# Setting the strain along [010] under uniaxial stress to hit a target volume per atom for NaSbO3 (Cmcm)

To find the strain along [010] under uniaxial stress that gives NaSbO3 (Cmcm) a volume per atom of 11.53 Å³ (within 0.01 Å³), I ran VASP with r2SCAN at several settings. The calculations can only be done at -2, -1, 0, +1 and +2 %, so those are the values to pick from.

First I tried 0 %. The result was 11.40 Å³.

The value is too low. From physics, stretching a crystal usually gives it more volume. So the next run uses +1 %. The result is 11.47 Å³.

A linear estimate from the last two runs puts the target near +1.9 %. I used +2 %, the closest setting available. The result was 11.54 Å³.

This lies within the tolerance of the target. The search took three runs.